Using PBEsol in VASP, we look for the strain along [001] under uniaxial stress at which the band gap of WSnO5 (Pm) equals 0.220 eV to within 0.008 eV. The choice is limited to 0, +1.2, +2.4 and +3.6 %. Runs at other settings are not possible.

The search begins at 0 %, with a result of 0.321 eV.

Because the first run already sat at the end of the range and came out too high, every remaining setting lies on one side of it. We therefore continued with +2.4 % and obtained 0.221 eV.

This meets the target of 0.220 eV within the tolerance, so no further runs are needed.